## Finding a crystal with a given minimum direct gap among crystals that contain chlorine

Here is a search problem. Which of these 12 crystals that contain chlorine has a minimum direct gap of 2.47 eV to within 0.20 eV? We answer it with FLEUR at the PBE level, one candidate after another. The atomic positions and cell shapes were taken from a relaxation with PBE+D3(BJ). The candidates and their known mean atomic mass are as follows.

```
candidate   structure  mean atomic mass (u)
CaMgCd2Cl8       P2/m                 47.73
ZnCl2            R-3m                 45.43
CdHgCl4          C2/m                 75.80
BeBrCl           Ima2                 41.46
NaAuICl          Pmm2                 95.58
AgAuICl          Pmm2                116.80
CdCl2        fluorite                 61.10
Sb2I3Cl3         P31m                 91.32
BaCl2           P-62m                 69.41
LiBiCl4          C2/m                 59.62
CdCl2            R-3m                 61.10
BaCl2        fluorite                 69.41
```

To choose the next candidate, we use a trend from earlier results for crystals that contain chlorine: where the mean atomic mass is higher, the minimum direct gap is mostly smaller.

1. As a first try we take CdCl2 (R-3m). The calculated minimum direct gap is 3.63 eV.
2. Too high a result points to a higher mean atomic mass, and CdHgCl4, at 75.80 u, is calculated next, yielding 2.55 eV.

The result is close enough, so the search can stop here with this crystal.